Of 10 crystals that contain manganese, one with a longitudinal speed of sound of 6.18 km/s, within 0.10 km/s, is sought. Each candidate is calculated in turn with MACE-MPA-0 in MACE. For each candidate, the volume per atom is already available from earlier calculations:

| candidate | structure | volume per atom (Å³) |
|---|---|---|
| MnCdTe2 | P-4m2 | 34.82 |
| Mn8CN | Fm-3m | 10.63 |
| MnFe2Ni | P2/m | 11.44 |
| Mn6CoMo | P-6m2 | 11.52 |
| MnCoSiGe | P2_1 | 11.90 |
| NdMn6Si3Ge3 | P3m1 | 14.34 |
| Mn2Cu4SiGeS8 | Pm | 19.08 |
| SrMnPb2 | I4/mmm | 30.68 |
| MnFe2Pt | P-6m2 | 12.72 |
| MnCoNiPt | Pmmm | 12.86 |

Trend for crystals that contain manganese from earlier results: larger volume per atom, mostly lower longitudinal speed of sound. The candidates are chosen accordingly.

Starting with NdMn6Si3Ge3, the longitudinal speed of sound comes out as 5.75 km/s. Since the last result is too low, the next candidate has a smaller volume per atom: MnFe2Ni, at 11.44 Å³, giving 5.27 km/s. Against the rule of thumb, MnFe2Ni moved the result away from the target. Volume per atom alone does not decide, and the search goes on. Since the last result is too low, the next candidate has a smaller volume per atom: Mn8CN, at 10.63 Å³, giving 6.20 km/s. The result matches the target 6.18 km/s, so this is the crystal looked for. The search stops after three runs.